Using r2SCAN in GPAW 26.7.0, we go through 11 crystals of space group Pmm2 one at a time, looking for an effective electron mass of 0.575 mₑ within 0.020 mₑ. Here is the band gap for each candidate, taken from earlier calculations.

```
candidate   band gap (eV)
CsRb3Na2O6          1.251
MgZnPI              1.832
YTaPb2O6            2.451
MgCdTeSe            1.704
Ba2SrTi3O9          2.229
MgHgTeSe            0.890
SrCaAsI             1.058
Al3AsP2             1.634
NaAlTeS             0.661
AlCuSeS             1.519
ZrHf2GeO8           4.434
```

We can use a trend from earlier results. For crystals of space group Pmm2, the effective electron mass is mostly larger where the band gap is larger.

The first candidate is MgHgTeSe, and its effective electron mass comes out as 0.108 mₑ. The value is too low. Going to a larger band gap, the next candidate is Ba2SrTi3O9 at 2.229 eV, giving 0.648 mₑ. The last two results, joined by a straight line, suggest a band gap of about 2.048 eV. Nearest among the rest is MgZnPI with 1.832 eV, and it comes out at 0.345 mₑ. Let's close this search. Our rule and the runs so far tell us the right crystal should sit between 1.832 eV and 2.229 eV in band gap. There is no remaining candidate in that interval. Of everything we computed, Ba2SrTi3O9 came closest, with 0.648 mₑ.